This part of the report searches 11 films with (11-20) faces for one with an electron affinity of 3.800 eV, within 0.040 eV, and the electron affinity of each candidate is calculated in turn with SCAN in VASP 6.6.1. Before these calculations, the structures of the crystals had been relaxed with a different method, PBEsol.

For each of the candidates, the band gap had already been calculated previously, and the values are listed below.

```json
[
  {"candidate": "CdTe(11-20)", "crystal structure": "wurtzite", "film": "9.2 Å", "band gap (eV)": 1.96},
  {"candidate": "Mg2AsI(11-20)", "crystal structure": "P3m1", "film": "4.1 Å", "band gap (eV)": 1.76},
  {"candidate": "GeTe(11-20)", "crystal structure": "R3m", "film": "6.2 Å", "band gap (eV)": 0.46},
  {"candidate": "Zn4CdSe5(11-20)", "crystal structure": "R3m", "film": "8.1 Å", "band gap (eV)": 2.18},
  {"candidate": "Mg2AsCl(11-20)", "crystal structure": "R3m", "film": "8.7 Å", "band gap (eV)": 1.26},
  {"candidate": "AlGaIn2N4(11-20)", "crystal structure": "R3m", "film": "6.7 Å", "band gap (eV)": 1.13},
  {"candidate": "Al4C3(11-20)", "crystal structure": "R-3m", "film": "8.3 Å", "band gap (eV)": 1.16},
  {"candidate": "GaInN2(11-20)", "crystal structure": "–", "film": "8 Å, In at the surface", "band gap (eV)": 1.01},
  {"candidate": "SnPbTeS(11-20)", "crystal structure": "R3m", "film": "8.6 Å", "band gap (eV)": 1.00},
  {"candidate": "Zn2Cd3Se2S3(11-20)", "crystal structure": "R3m", "film": "8.1 Å", "band gap (eV)": 2.16},
  {"candidate": "BeO(11-20)", "crystal structure": "wurtzite", "film": "10.8 Å", "band gap (eV)": 6.82}
]
```

Among films with (11-20) faces, previous results suggest that when the band gap is larger, the electron affinity is mostly smaller, so this relation was used to select candidates.

The first calculation was done for AlGaIn2N4(11-20), and the result is 4.429 eV. The value is above the target, so the search moves to a candidate with a larger band gap. This is Zn4CdSe5(11-20), whose band gap is 2.18 eV, and it gives 3.797 eV. This is close enough to the target of 3.800 eV, so this crystal is the one that was sought, found after two runs.